For Mg2ZnO3 (C2/m), the question is what biaxial strain in the (001) plane gives a maximum zone-centre phonon frequency without LO shift of 593.46 cm⁻¹, within 1.00 cm⁻¹. Runs at different settings were calculated in VASP with PBEsol. No settings other than -3, -2, -1 and 0 % can be used in the calculations.

At 0 %, the first calculation gives 587.85 cm⁻¹.

Since the first result was too low and it came from the setting at the very end of the range, the search had to move in the only direction left. This led to -1 %, which gave 591.14 cm⁻¹.

A straight line through the last two runs reaches the target at about -1.7 %. The nearest setting available is -2 %, which gives 596.68 cm⁻¹.

The search ends without a match. The results for -2 % and -1 % bracket the target of 593.46 cm⁻¹, but both are outside the tolerance, and there is no setting between them. The nearest result is 591.14 cm⁻¹, from -1 %. Drawing a straight line between the two results gives an estimate of about -1.4 % for the target.